### Screening crystals that contain copper for a set maximum zone-centre phonon frequency without LO shift

The task: find, among 10 crystals that contain copper, a crystal whose maximum zone-centre phonon frequency without LO shift comes within 20.00 cm⁻¹ of 828.78 cm⁻¹. MACE 0.3.16 computes one candidate after the other with MACE-MPA-0+D3(BJ). Earlier calculations already give the mean nearest-neighbour distance of each candidate, listed below.

```
candidate,structure,mean nearest-neighbour distance (Å)
La2YCu3O6,C2/m,1.95
CuBiAsCl,R3m,2.44
RbTiCuN2,P-4m2,2.19
InCuP2O6,C2,1.67
Cu2Bi2SeSO2,P4mm,2.36
AlCd2CuTe4,I-42m,2.66
LaAlCu2O4,C2/m,1.91
InCuSeS,Cc,2.37
CuSbPBr,P3m1,2.56
NbCuSe2O7,Cmcm,1.82
```

For crystals that contain copper, earlier results link the two properties in opposite directions: where the mean nearest-neighbour distance is larger, the maximum zone-centre phonon frequency without LO shift is mostly lower. That pattern steers the search.

For InCuSeS, the first candidate, the calculation returns 306.50 cm⁻¹. Since the value lies below the target, we choose InCuP2O6 for its smaller mean nearest-neighbour distance, 1.67 Å. Its result is 1006.35 cm⁻¹. A straight line through the last two results puts the target at a mean nearest-neighbour distance of about 1.85 Å. Of the remaining candidates, NbCuSe2O7 comes nearest with 1.82 Å, and it gives 852.78 cm⁻¹. On a straight line, the target sits at a mean nearest-neighbour distance around 1.84 Å. We pick LaAlCu2O4, whose mean nearest-neighbour distance of 1.91 Å comes closest, and obtain 694.28 cm⁻¹. Here the trail runs out. To reach 828.78 cm⁻¹, the crystal should have a mean nearest-neighbour distance between 1.82 Å and 1.91 Å, judging by the results so far and the rule that steers the search. None of the remaining candidates lies in that range. The nearest result comes from NbCuSe2O7, which reaches 852.78 cm⁻¹.